Searching among crystals that contain titanium for a given shear modulus

The search looks among 11 crystals that contain titanium for one with a shear modulus of 23.60 GPa, to within 0.70 GPa. Candidates are calculated one after the other with PET-MAD-S 1.6+D3(BJ) in UPET. For each candidate, the formation energy is already known from earlier calculations:

```
candidate	formation energy (eV/atom)
Rb4TiPtCl12 (P-3m1)	-1.844
TiPbCl6 (R3)	-1.704
Hf2TiSnS8 (Cm)	-1.480
HfTiBr5Cl3 (P1)	-1.810
Ti2PdPtSiGe (Pmm2)	-0.817
TiSnSe4 (P3m1)	-0.839
HfTiI8 (P2)	-1.238
TiSnS4 (I-4)	-0.894
Hf3TiSe4S4 (P3m1)	-1.642
Hf3TiSe8 (C2/m)	-1.479
TiSn4Se2S8 (P3m1)	-0.739
```

In earlier results for crystals that contain titanium, formation energy and shear modulus have mostly risen together, a higher formation energy going with a higher shear modulus. This helps decide which candidate to try.

The search starts with HfTiBr5Cl3, whose shear modulus comes out as 7.27 GPa. The result is below the target. The next candidate, Hf3TiSe8, has a higher formation energy of −1.479 eV/atom and gives 23.93 GPa. That matches the target of 23.60 GPa, and the search stops with this crystal.